Calculations with EAM in LAMMPS determine the thickness of a film with (111) faces at which the mean nearest-neighbour distance of Ru (fcc) comes to 2.7122 Å, within 0.0007 Å. The available settings are limited to 6.6, 11, 15.4 and 19.8 Å.

The run at 6.6 Å comes first and gives 2.7010 Å. An end-of-range setting was used first. Its value was too low, and only one direction was left open. The next run, at 11 Å, gave 2.7067 Å. Continuing in the same direction, the next run at 15.4 Å gives 2.7119 Å. The value is close enough to the target, so no further run is needed. The search took three runs.